**Finding the strain along [110] under uniaxial stress that gives Rh (fcc) a wanted volume per atom**

At which strain along [110] under uniaxial stress does the volume per atom of Rh (fcc) reach 14.202 Å³, within 0.005 Å³? This is answered with CHGNet 0.3.0 calculations in the chgnet package. The calculations are limited to -1, 0, +1 and +2 %, and no other settings are possible.

At 0 % the result is 14.235 Å³.

The value so far is too high. Since stretching a crystal usually gives it more volume, the next setting should lie on the side that corrects this, so the next run uses -1 %. It gives 14.203 Å³. This is within the tolerance, so the search stops here.